### Tuning the band gap of SrCl2 (fluorite) through the biaxial strain in the (001) plane

To find the biaxial strain in the (001) plane at which SrCl2 (fluorite) attains a band gap of 6.59 eV, within 0.02 eV, we performed a series of HSE06@PBE calculations with GPAW. Prior to these calculations, the crystal structures were relaxed with PBEsol. Since runs are possible only at 0, +1, +2 and +3 %, the answer is restricted to these values.

At 0 %, the initial run gives 6.71 eV.
With the first run at the edge of the range giving too high a value, the search could continue in one direction only, and the run at +1 % then gave 6.58 eV.
This value lies within the tolerance, so the search was complete after two runs.